Which of the crystals that contain hafnium has the wanted band gap?

The task is to find, among 12 crystals that contain hafnium, a crystal whose band gap is 4.826 eV. A deviation of 0.100 eV is allowed. The calculations use G0W0@PBE in VASP, one crystal after another. The atomic positions and cells had already been relaxed with r2SCAN+D3(BJ). For every candidate we already know the mean atomic mass. The table gives it.

```
candidate          mean atomic mass (u)
HfTiS4 (P-3m1)                     59.1
HfSnCl8 (P2)                       58.1
Zr2HfSe3S3 (P3m1)                  77.1
ZrHf2S6 (P-3m1)                    71.2
ZrHfSnS6 (P3m1)                    64.5
Hf2Se3S (P3m1)                    104.3
ZrHfSe2S2 (P3m1)                   82.0
ZrHfSnSe6 (P3m1)                   95.8
HfCl4 (P2/c)                       64.1
HfSeS (P3m1)                       96.5
HfSnSe2S2 (P3m1)                   86.5
HfSnS4 (P3m1)                      70.9
```

To choose, we look at earlier results for crystals that contain hafnium. There, a smaller band gap mostly goes with a higher mean atomic mass.

The search begins with ZrHfSnS6, which gives 1.784 eV.

We are too low. A crystal with a lower mean atomic mass should help. HfSnCl8 has 58.1 u and gives 4.799 eV.

So this is the crystal we wanted. The search took two runs.